### Identifying, among crystals of space group Cm, a crystal of given band gap

The task is to find which of 9 crystals of space group Cm has a band gap of 1.2 eV, within 0.1 eV. The band gap is calculated for one candidate at a time with LDA in GPAW 26.7.0. The crystal structures had been relaxed beforehand with r2SCAN.

The mean atomic mass of each candidate is already known and is listed below.

```
candidate      mean atomic mass (u)
Al4GaB3As8                       51
Zr3NbMo2N6                       54
Al4GaB3P8                        29
Ge5C7                            37
Y2Sc2AlInN6                      41
Zr2WMoN4                         65
Cu2HgSnTeSeS2                    90
Al4GaB3Sb8                       74
Mg2TiSiO6                        22
```

For crystals of space group Cm, earlier results indicate that the band gap is mostly smaller where the mean atomic mass is higher. This trend is used to select the next candidate.

1. Ge5C7 is calculated first. Its band gap is 0.0 eV.
2. This is below the target, so a crystal with a lower mean atomic mass is taken next: Mg2TiSiO6, with a mean atomic mass of 22 u. It gives 3.4 eV.
3. Joining the two latest results by a straight line gives a mean atomic mass of roughly 32 u for the target. Among those left, Al4GaB3P8, with 29 u, lies nearest. Its result is 0.7 eV.

The mean atomic mass of the wanted crystal is expected to lie between 22 u and 29 u, according to the results to date and the rule that guided the search. No untried candidate falls within these bounds, so the search ends here. The closest value, 0.7 eV, was obtained for Al4GaB3P8.